The question here is at which strain along [001] under uniaxial stress the uniaxial stress of TiRu2WO8 (P2/m) reaches 2.1 GPa, within 0.2 GPa, and we answer it with PET-MAD-S 1.6 calculations in UPET 0.3.1. Because runs can only be done at -1.5, -0.75, +0.75 and +1.5 %, the question has to be settled at one of these settings.

A first run at -0.75 % comes out at -0.7 GPa. Our current value is too low. Physics points the way here: more stretching needs more tensile stress. Following that, we moved to +1.5 % and obtained 2.1 GPa. That is close enough to the target of 2.1 GPa, and no further runs are needed.